Wanted is the biaxial strain in the (0001) plane at which the mean nearest-neighbour distance of Al4InAs2P3 (R3m) comes to 2.426 Å, give or take 0.001 Å. The answer comes from calculations with PET-OMat-S in UPET 0.3.1. Results can be obtained at 0, +0.8, +1.6 and +2.4 % only.

At 0 %, the first calculation gives 2.417 Å. So far the value is too low. It is known that stretching a crystal usually moves its atoms apart. This points to +0.8 % as the next setting. The result is 2.422 Å.

A linear estimate from the last two runs puts the target at about +1.44 %. The closest setting on offer is +1.6 %. It gives 2.426 Å. This is within the tolerance of the target. The search ends with three runs in total.

The runs, in the order in which they were made, are as follows.

```
strain (%)	mean nearest-neighbour distance (Å)
0	2.417
0.8	2.422
1.6	2.426
```